To identify which of 9 crystals of four elements has a maximum zone-centre phonon frequency without LO shift of 722.1 cm⁻¹ within 10.0 cm⁻¹, we calculate the candidates one at a time with MACE-MPA-0 in MACE. We collect the mean nearest-neighbour distance of the candidates, taken from earlier calculations, in the following table.

```
candidate           mean nearest-neighbour distance (Å)
TaSi2BiO8 (I-4m2)                                 1.754
In3NiAg2Au9 (P3m1)                                2.731
Zr3Ru2MoSi3 (Amm2)                                2.586
Cd2SiGeO6 (R3)                                    1.913
CoNiIrSi6 (I4mm)                                  2.354
ScSn2BiO6 (P4/mmm)                                2.215
TiV2WO8 (Pm)                                      1.920
Li4MgCdO4 (C2/m)                                  1.998
Hf2NbSiC4 (P3m1)                                  2.052
```

In earlier results for crystals of four elements, the maximum zone-centre phonon frequency without LO shift is mostly lower where the mean nearest-neighbour distance is larger. This guides which candidate we examine next. A first calculation for ScSn2BiO6 gives 661.7 cm⁻¹. Since the result is too low, the next candidate has a smaller mean nearest-neighbour distance. For Hf2NbSiC4 (2.052 Å), we obtain 555.1 cm⁻¹. With Hf2NbSiC4, the result moves the wrong way, against the rule of thumb. This means mean nearest-neighbour distance does not account for everything, and we go on with the search. Since the result is too low, the next candidate has a smaller mean nearest-neighbour distance. For TaSi2BiO8 (1.754 Å), we obtain 995.9 cm⁻¹. A linear estimate from the last two points suggests a mean nearest-neighbour distance near 1.939 Å. The closest remaining candidate is TiV2WO8, at 1.920 Å, giving 720.3 cm⁻¹. This crystal is the one sought, and the search ends.